We look for a net spin moment per atom of 0.13 μB, within 0.03 μB, among 10 crystals that contain nickel. Each candidate is calculated separately. The method is PBE, the program VASP.

Below is the volume per atom of each candidate, as found in earlier calculations.

\begin{tabular}{lr}
\hline
candidate & volume per atom (Å³) \\
\hline
LaInNi5 (P6\_3/mmc) & 15.08 \\
MnNiP (P-62m) & 11.42 \\
Ti3Ni2Pt3 (Ibam) & 14.53 \\
Mg4Ni3Ge (R32) & 15.10 \\
MgMnNi2Cu2 (Cmc2\_1) & 13.15 \\
Ni9PtRu2 (P4/mmm) & 11.92 \\
Zr2Fe2NiSi4 (Cmce) & 13.75 \\
CoNi6Pt (P4/mmm) & 11.56 \\
MnCoNi6 (C2/m) & 11.16 \\
Ba2MnNiO6 (P4/mmm) & 12.51 \\
\hline
\end{tabular}

Among crystals that contain nickel, a larger volume per atom mostly goes with a smaller net spin moment per atom. Earlier results show this. It guides our choice. We begin with Mg4Ni3Ge and obtain 0.00 μB. This lies below the target. So we move to a smaller volume per atom. LaInNi5 has 15.08 Å³ and gives 0.09 μB. This is too low. So we pick a crystal with a smaller volume per atom: Ti3Ni2Pt3, with 14.53 Å³. It gives 0.00 μB. The rule of thumb did not work for Ti3Ni2Pt3. Its result lies further from the target. The volume per atom is only part of the story. We go on. Because the last result is too low, the next choice is MgMnNi2Cu2, a crystal with a smaller volume per atom (13.15 Å³). It gives 0.75 μB. Too high. We need a larger volume per atom, so we take Zr2Fe2NiSi4 (13.75 Å³). It gives 0.15 μB. It is within the tolerance, so the search ends with this crystal.